For HfO2 (fluorite), the aim is a lattice parameter a of 5.021 Å within 0.003 Å. The pressure is varied, and each setting is calculated with SevenNet-l3i5 in SevenNet 0.13.0. The available settings for this search are 0, 3, 6 and 9 GPa, so the answer has to be taken from these alone.

At 0 GPa, the starting point, the result is 5.076 Å. With the value too high, the choice of the next setting follows from the fact that pressure usually shortens the lattice parameters. Accordingly, 3 GPa is tried next, and it yields 5.056 Å.

From a straight line through the latest two values, the target falls at roughly 8.3 GPa. Running the nearest setting, 9 GPa, gives 5.020 Å. The result is close enough to the target of 5.021 Å, and the search stops after three runs.